The question is which pressure gives SrCaTiSnO6 (Pmmm) a lattice parameter a of 3.960 Å, to within 0.004 Å. I answered it with PBEsol calculations in VASP 6.6.1. Runs are only available at 0, 2.5, 5, 7.5 and 10 GPa.

A first run at 5 GPa gives 3.933 Å. The value is too low, and since pressure usually shortens the lattice parameters, the next run uses 0 GPa. It gives 3.970 Å.

Drawing a straight line through the last two results gives about 1.4 GPa. At 2.5 GPa, the closest setting, the result is 3.951 Å. There is no setting that hits 3.960 Å. It falls between the results of the adjacent settings 0 GPa and 2.5 GPa, both outside the tolerance. Closest: 2.5 GPa, with 3.951 Å. By linear interpolation the target corresponds to about 1.3 GPa.